Setting the share of As replaced by P to reach a wanted volume per atom for Al4SbAs3 (Amm2)

Let us find the share of As replaced by P at which Al4SbAs3 (Amm2) reaches a volume per atom of 23.9 Å³, to within 0.1 Å³. We try settings one at a time, calculating each with UPET at the PET-MAD-S 1.6 level. The available settings are limited to 0, 33.3, 66.7 and 100 %.

We start at 66.7 %. The result is 23.2 Å³. Too low so far. To see which way the value moves, we make a second run at 0 %, which gives 24.5 Å³. The last two runs define a straight line that meets the target at around 31 %. At 33.3 %, the closest setting, we get 23.9 Å³. That is within the tolerance of the target, so no further runs are needed.